Using PBE in the unnamed code, we search for the thickness of a film with (11-20) faces at which the mean nearest-neighbour distance of ZnCdSe2 (R3m) equals 2.5031 Å within 0.0030 Å. The available runs cover 4.2, 8.4, 12.6 and 16.8 Å, and no other settings.

The calculation at 16.8 Å comes out at 2.5099 Å.
With 8.4 Å, the next run gives 2.4898 Å. This is the only direction left, because the first run used the last setting at one end of the range and its value was too high.
The target lies between the results at 8.4 Å and 16.8 Å, so the next run is at 12.6 Å, between the two. It gives 2.5029 Å.
We are within the tolerance now, so the search stops here after three runs.